For LiF (rock salt), the minimum direct gap depends on biaxial strain in the (111) plane. The aim is a value of 9.28 eV, within 0.02 eV. The calculations are done with WC in FLEUR. The crystal structures were relaxed beforehand with PBEsol. The settings at which a calculation may be performed are restricted to -2, -1, 0, +1 and +2 %.

A first calculation at 0 % gives 9.09 eV.

This is too low. One run does not show which way to go. So the second run is at −1 %. It gives 9.20 eV.

A linear estimate from the last two runs points to about −1.7 %. The run at −2 % is the nearest possible. Its value is 9.32 eV.

Result: no setting fits. The neighbours −2 % and −1 % straddle the target of 9.28 eV. Both miss it by more than the tolerance. The closer value is 9.32 eV, for −2 %. A straight line between the two results reaches the target at about −1.7 %.